## The lattice parameter c of Sc4Al3InN8 (P2/m) as a function of the share of Al replaced by Ga

Our aim is a lattice parameter c of 10.387 Å for Sc4Al3InN8 (P2/m), within 0.008 Å, by choosing the share of Al replaced by Ga. We find the right setting through PBEsol calculations done with the unnamed plane-wave code. For this question, results are available only for 0, 33.3, 66.7 and 100 %.

Our starting point is 0 %. There the result is 10.230 Å. Since the first run sat at an extreme setting and gave too low a value, only one direction is left to search. The next run used 66.7 %. It gave 10.303 Å. The direction was right, but the target is not yet reached. Going on to 100 %, we obtain 10.391 Å. With this, the target of 10.387 Å is met within the tolerance, and we stop. An interpolation between the runs places 10.387 Å exactly at about 98.5 %.

All runs described above are summarised in the next table, in the order in which they were made.

| share replaced (%) | c (Å) |
|---|---|
| 0 | 10.230 |
| 66.7 | 10.303 |
| 100 | 10.391 |